**Searching gallium vacancies for a wanted defect formation energy**

In this exercise, the defect formation energy of 12 gallium vacancies is calculated one at a time with MACE-MPA-0 in MACE 0.3.16 until one comes within 0.2 eV of 2.2 eV.

Known from earlier calculations, the outward shift of the neighbours of each candidate is given in the following table.

| candidate | crystal structure | defect | mean outward shift of neighbours (Å) |
|---|---|---|---|
| Nb3Ga | Pm-3n | Ga vacancy, cell of 31 atoms | 0.029 |
| AlGa5P6 | Pm | Ga vacancy (site 5 of 5), cell of 23 atoms | -0.157 |
| GaCuSe2 | I-42d | Ga vacancy, cell of 31 atoms | -0.137 |
| GaP | zinc blende | Ga vacancy, cell of 31 atoms | -0.149 |
| AlGa5N6 | P31m | Ga vacancy (site 2 of 2), cell of 35 atoms | 0.199 |
| Al3GaAsP3 | Pmm2 | Ga vacancy, cell of 31 atoms | -0.130 |
| GaAlN2 | P-4m2 | Ga vacancy, cell of 31 atoms | 0.216 |
| AlGa2AsP2 | Imm2 | Ga vacancy (next to 4 P), cell of 29 atoms | -0.109 |
| GaIn3Sb3P | Pmm2 | Ga vacancy, cell of 31 atoms | -0.261 |
| AlGaIn2N4 | Pm | Ga vacancy, cell of 31 atoms | 0.223 |
| Ga2NiS4 | – | Ga vacancy, sheet, cell of 27 atoms | -0.210 |
| Ga6SbAs5 | Cm | Ga vacancy (site 6 of 6), cell of 23 atoms | -0.265 |

Earlier results for gallium vacancies show that those with a larger outward shift of the neighbours mostly have a higher defect formation energy, and this guides the choice.

The search begins with the Ga vacancy in AlGa5P6, whose defect formation energy is 2.8 eV. Since the result is too high, we pick a crystal with a smaller outward shift of the neighbours, namely the Ga vacancy in Ga2NiS4 (-0.210 Å), and get 2.4 eV. Here the search ends, since this is the crystal we wanted.